# Identifying a crystal with a required formation energy among crystals that contain tin

This section describes a search among 10 crystals that contain tin for a formation energy of -0.8227 eV/atom (tolerance 0.0800 eV/atom). Candidates were calculated sequentially with PBEsol in Quantum ESPRESSO 7.5. The table below gives the volume per atom of each candidate, taken from earlier calculations.

| candidate | volume per atom (Å³) |
|---|---|
| Ba2TiSnO6 (Fm-3m) | 13.307 |
| Ge3Sn3N8 (R3) | 13.043 |
| VSnO4 (Pmn2_1) | 12.115 |
| Ge2SnPb (P-4m2) | 30.137 |
| NaSnN (P6_3mc) | 17.326 |
| TiAl3WSn (Fdd2) | 19.230 |
| InAgSn (half-Heusler) | 25.047 |
| Sn3Sb2Te6 (C2/m) | 31.643 |
| GeSn (P3m1) | 28.624 |
| ZrSnS4 (P-4m2) | 20.995 |

The choice of the next candidate draws on earlier results for crystals that contain tin, in which a larger volume per atom was mostly accompanied by a higher formation energy.

We began with VSnO4, obtaining a formation energy of -1.9709 eV/atom. This is too low, so a crystal with a larger volume per atom was chosen next: ZrSnS4, with a volume per atom of 20.995 Å³. It gives -0.8364 eV/atom. The calculation for ZrSnS4 yields -0.8364 eV/atom, satisfying the target. This concluded the search after two runs.